On the biaxial strain in the (100) plane required for a target band gap in GeSnO4 (P2/c)

At which biaxial strain in the (100) plane the band gap of GeSnO4 (P2/c) reaches 2.78 eV, within 0.02 eV, is determined below by a series of r2SCAN calculations in the unnamed plane-wave code. The available runs are restricted to the settings -3.6, -2.4, -1.2 and 0 %.

The first run, at 0 %, gives 2.42 eV. Because the initial run was made at the extreme setting and its value was too low, the search could continue in one direction only. At -2.4 % the value is 2.70 eV. From the last two runs, a linear estimate puts the target at approximately -3.1 %. The next run is therefore at -3.6 %, the nearest setting available, and gives 2.79 eV. The result agrees with the target of 2.78 eV within the tolerance, so no further run is needed.

For reference, the complete sequence of runs is tabulated below.

\begin{tabular}{lr}
\hline
strain (\%) & band gap (eV) \\
\hline
0 & 2.42 \\
-2.4 & 2.70 \\
-3.6 & 2.79 \\
\hline
\end{tabular}